# Pressure needed for a chosen change in volume per atom in YScTi2O6 (P3m1)

We look for the pressure at which YScTi2O6 (P3m1) has a change in volume per atom of -3.85 %. A deviation of up to 0.10 % is accepted. Each run is a PBE calculation with VASP. The list of possible settings is fixed: 1.5, 3, 4.5 and 6 GPa. Runs at other settings are not possible.

Starting point: 4.5 GPa. This gives -2.96 %. We are above the target. With one point the direction is unclear, so the next run is at 1.5 GPa. It yields -1.06 %.

A linear estimate from the last two points puts the target near 5.9 GPa. We run 6 GPa, the closest setting. It gives -3.82 %. That is within the tolerance of the target. The search ends here.